The task: find the biaxial strain in the (001) plane at which MgPt3N3F3 (Pm) has a density of 8.487 g/cm³, give or take 0.030 g/cm³. Each trial is a PBE calculation run in VASP. For this exercise, a calculation can be done at -3, -2, -1 and 0 %, but not in between or beyond these values.

We start at 0 %. The result is 8.436 g/cm³.

With the result too low, we use a piece of physics: stretching a crystal usually lowers its density. That puts the next setting at -1 %, and the calculation gives 8.566 g/cm³. The target of 8.487 g/cm³ lies between the results for -1 % and 0 %, which are neighbours among the available settings, but neither result is within the tolerance. The closest is 0 %, with 8.436 g/cm³. A straight line between the two results would reach the target at about -0.4 %.